This search targets a volume per atom of 30.120 Å³ (within 0.200 Å³) for Na6MnCl8 (Fm-3m), varying the share of Na replaced by K. All runs use PBEsol in Quantum ESPRESSO. Runs can be performed at 0, 33.3, 66.7, 83.3 and 100 %, but not at any intermediate setting.

A first run at 83.3 % gives 29.499 Å³.
This is too low, and one run does not show which way to go, so we try 100 %, which gives 30.716 Å³.
No available setting meets the tolerance. The neighbours 83.3 % and 100 % bracket the target of 30.120 Å³, and 100 % comes closest at 30.716 Å³. Linear interpolation puts the target near 92 %.